### Matching a wanted minimum optical phonon frequency within crystals of space group Pa-3

The aim is to find, among 12 crystals of space group Pa-3, a crystal with a minimum optical phonon frequency of 87 cm⁻¹, accepted within 4 cm⁻¹. Each candidate is calculated separately with MACE-MPA-0, using MACE. For each candidate, the volume per atom is already known from previous calculations and is listed below.

```
candidate  volume per atom (Å³)
ZnSb2                    25.452
FeS2                     13.253
HgS2                     22.938
SnP2                     21.443
NiAs2                    15.989
HgSe2                    26.947
PdTe2                    25.070
PtSb2                    23.448
PtAs2                    18.385
ZrS2O6                   17.304
GaSb2                    26.187
PdAs2                    18.760
```

Earlier results for crystals of space group Pa-3 show that those with a larger volume per atom mostly have a lower minimum optical phonon frequency. The next candidate is chosen with this in mind.

The first crystal to be calculated is PtSb2, and the result is 64 cm⁻¹. Because the value is too low, the search turns to SnP2, which has a smaller volume per atom (21.443 Å³). The calculation gives 59 cm⁻¹. The result for SnP2 moved away from the target, against the rule of thumb, so the volume per atom is not all that decides the outcome. The search continues. Since the value is too low, a candidate with a smaller volume per atom is chosen next. This is PdAs2, whose volume per atom is 18.760 Å³, and its result is 85 cm⁻¹. With this result inside the tolerance, the crystal is identified, and the workflow stops after three runs.